## Adjustment of biaxial strain in the (0001) plane toward a set maximum zone-centre phonon frequency without LO shift for MgSiN2 (R3m)

The target was a maximum zone-centre phonon frequency without LO shift of 1084.4 cm⁻¹ for MgSiN2 (R3m), within 2.0 cm⁻¹, reached by varying the biaxial strain in the (0001) plane. The calculations used SevenNet-0 in SevenNet. Runs were possible only at -1.5, 0, +1.5 and +3 %.

At 0 %, the first run gave 1069.3 cm⁻¹.

Since the result was too low and the direction was not yet known, a run at +1.5 % was added. It returned 1054.0 cm⁻¹.

A straight line through the last two runs reached the target at about -1.5 %. The nearest available setting, -1.5 %, gave 1084.3 cm⁻¹.

The tolerance was met at this point, and the search for 1084.4 cm⁻¹ was complete.